**Solution: the biaxial strain in the (001) plane needed for a given band gap of Hg2SO4 (P2/c)**

At which biaxial strain in the (001) plane does the band gap of Hg2SO4 (P2/c) reach 2.38 eV, within 0.01 eV? Calculations with r2SCAN+D3(BJ) in VASP answer this. We are restricted to runs at -3, -2, -1 and 0 %.

The search begins with a run at 0 %, which gives 2.32 eV.

Next comes -2 %, which gives 2.42 eV. It is chosen because the first run, made at the extreme setting, gave a value that was too low, so only settings on the opposite side are left to try.

A linear estimate based on the last two runs gives about -1.2 %. Running at the nearest setting, -1 %, yields 2.38 eV.

The search is therefore complete after three runs, with the result within the tolerance.